For CaY2CrO6 (R-3), the aim is a volume per atom of 11.95 Å³ within 0.03 Å³. The biaxial strain in the (0001) plane is varied, and each setting is calculated with PBEsol in GPAW. We were able to run the calculations at -3, -2, -1 and 0 %, and at no other settings.

A first calculation at 0 % gives a value of 12.45 Å³. Because stretching a crystal usually gives it more volume, a result that is too high tells us which side of the range to try next. We therefore choose -1 % and obtain 12.27 Å³.

From a straight line through the latest two values, the target falls at roughly -2.8 %. Running the nearest setting, -3 %, gives 11.93 Å³. The search is therefore complete after three runs.